The question is which of 13 crystals that contain magnesium has a Young's modulus of 33.5 GPa, within 6.0 GPa. I calculated the Young's modulus one candidate at a time with PBE in the unnamed code. For each candidate, the formation energy is known from earlier calculations and is shown below.

| candidate | structure | formation energy (eV/atom) |
|---|---|---|
| Na4MgTe2Br2 | I4/mmm | -1.104 |
| MgZnO2 | P3m1 | -2.024 |
| Mg2PbSe2S | P-3m1 | -1.016 |
| Na4MgTe2BrCl | I4mm | -1.149 |
| Ca2MgGe2Pb | P-4m2 | -0.277 |
| MgSnPb4Te6 | P-3m1 | -0.448 |
| Mg2CdHgSe4 | Pmm2 | -0.829 |
| CaMg2AsN | C2/m | -0.735 |
| MgCd2O3 | P3m1 | -1.491 |
| MgGeSn2O6 | R3 | -1.629 |
| Mg2ZrSiO6 | R3 | -2.835 |
| MgHfO3 | P4/mbm | -2.798 |
| MgZn3O4 | R-3m | -1.624 |

In earlier results for crystals that contain magnesium, the ones with a higher formation energy mostly had a lower Young's modulus, which is what I used here.

The first candidate is MgGeSn2O6, and its Young's modulus comes out as 119.0 GPa. This is too high, so a crystal with a higher formation energy is next: MgSnPb4Te6, with -0.448 eV/atom. It gives 56.2 GPa. Since the value is too high, the next choice is Ca2MgGe2Pb, whose formation energy is higher at -0.277 eV/atom. The result is 33.3 GPa. So Ca2MgGe2Pb, at 33.3 GPa, meets the target of 33.5 GPa after three runs.